The question was which of 11 crystals of space group P6_3mc had a formation energy of −1.1587 eV/atom, within 0.0400 eV/atom. The formation energy was calculated with LDA in GPAW, one candidate at a time. Previous calculations supplied the mean nearest-neighbour distance of all candidates, which are set out in the following table.

| candidate | mean nearest-neighbour distance (Å) |
|---|---|
| LuAuSn | 2.78 |
| AuCSN | 1.51 |
| TiVWC | 2.25 |
| Ga2TeSe | 2.48 |
| ZnHgS2 | 2.34 |
| MoPBr | 2.47 |
| WTeS | 2.50 |
| NaMgP | 2.61 |
| ZnHgSe2 | 2.46 |
| BiTeF | 2.66 |
| AgCSN | 1.52 |

Earlier results for crystals of space group P6_3mc had shown that those with a larger mean nearest-neighbour distance mostly had a lower formation energy, and this guided the choice. The first candidate was ZnHgSe2, whose formation energy came out at −0.4102 eV/atom. The value lay above the target. The next candidate therefore had a larger mean nearest-neighbour distance: BiTeF, with 2.66 Å, which gave −1.1699 eV/atom. It was thus the crystal that had been looked for, with a result matching the target of −1.1587 eV/atom.